**Screening crystals that contain cadmium for a target elastic constant C33**

This search looks for an elastic constant C33 of 164.94 GPa, within 8.00 GPa, among 12 crystals that contain cadmium. Each candidate is calculated in turn, using SevenNet-0 in SevenNet 0.13.0. The table lists the formation energy of each candidate from earlier calculations.

```
candidate,structure,formation energy (eV/atom)
Li6Tl5Cd,P3m1,-0.2059
MgZn5Cd2Te8,P3m1,-0.5319
ScInCdO4,R3m,-2.1024
Ba3Cd3SiGe2,R32,-0.4783
Cd2Ge2N3Cl3,R3,-0.2121
AlGaCdSe4,I-4,-0.7292
MgHfCdGeO6,R3,-2.3114
Mg2ZnCdO4,R-3m,-1.9282
MgCdSn2O6,R3,-1.7733
ZnCdSn2O6,R3,-1.5029
ZnCdO2,R3m,-1.2055
Na2CdFeAs2,P-4m2,-0.1739
```

In earlier results for crystals that contain cadmium, the formation energy and the elastic constant C33 mostly move in opposite directions. A higher formation energy points to a lower elastic constant C33. This guides the search.

First we calculate MgZn5Cd2Te8. The elastic constant C33 is 68.72 GPa.

Below the target, so we move to a lower formation energy. ZnCdSn2O6 has -1.5029 eV/atom and gives 158.46 GPa.

This crystal is the match. The search took two runs.